The volume per atom of Si3Ge2SnN8 (Pm) as a function of strain along [010] under uniaxial stress

We ask at which strain along [010] under uniaxial stress the volume per atom of Si3Ge2SnN8 (Pm) reaches 12.320 Å³, within 0.020 Å³, and answer with PBE calculations in VASP 6.6.1. Runs are available at -2, -1, 0, +1 and +2 % and at no other setting.

A first calculation at -1 % gives 12.076 Å³. With the value too low, the study turns to the side that the physics favours, because stretching a crystal usually gives it more volume. It runs +1 % and obtains 12.239 Å³. The linear estimate from the last two runs points to about +2.0 %, so we run at +2 %, the closest available setting. It yields 12.317 Å³. The value is close enough to the target, so the search concludes after three runs.

The following table records all runs of this study in the sequence in which we perform them.

| strain (%) | volume per atom (Å³) |
|---|---|
| -1 | 12.076 |
| 1 | 12.239 |
| 2 | 12.317 |